This search looks through 11 crystals of space group P-3m1 for a maximum zone-centre phonon frequency without LO shift of 545.35 cm⁻¹, within 20.00 cm⁻¹. I ran PET-OMat-S calculations in UPET for one candidate after another. From earlier calculations I already have the volume per atom for every candidate, as shown in the following table.

| candidate | volume per atom (Å³) |
|---|---|
| VMnAs2 | 15.85 |
| Hf2Nb | 21.32 |
| Co6Ir | 11.59 |
| Al6Co3AgIr2 | 13.17 |
| Sc2O3 | 11.27 |
| SrCa2As2 | 31.07 |
| Mg2GeSe3 | 21.72 |
| Ni3PdSi2 | 11.85 |
| HfTaVC3 | 10.90 |
| Co2PtSi6 | 13.92 |
| Zr5TaSi2C4 | 14.81 |

Among crystals of space group P-3m1, earlier results indicate that a larger volume per atom usually comes with a lower maximum zone-centre phonon frequency without LO shift. This tells me which candidate to try.

Starting candidate: HfTaVC3, result 691.98 cm⁻¹. To bring the value down, I picked VMnAs2, with a larger volume per atom (15.85 Å³), and got 267.61 cm⁻¹. By a linear estimate from the last two results, the target corresponds to a volume per atom near 12.61 Å³. The closest candidate left is Al6Co3AgIr2, at 13.17 Å³. It gave 334.83 cm⁻¹. The result is below the target. Next came Sc2O3, with a smaller volume per atom of 11.27 Å³, which gave 535.50 cm⁻¹. With this result inside the tolerance, I have found the crystal, after four runs.